The task is to find the share of N replaced by C at which ZrHfN2 (P4/mmm) has a volume per atom of 12.030 Å³, within 0.050 Å³, using PET-OMAD-S in UPET. Calculations are available only at the following settings: 0, 25, 50, 75 and 100 %.

The first run, at 75 %, gives 12.247 Å³. This is too high, and one run does not show which way to go. A second run at 25 % gives 11.792 Å³. Drawing a straight line through the last two results puts the target near 51 %. At 50 %, the nearest setting, the value is 12.023 Å³. The value falls inside the tolerance around the target, 12.030 Å³, and the search ends.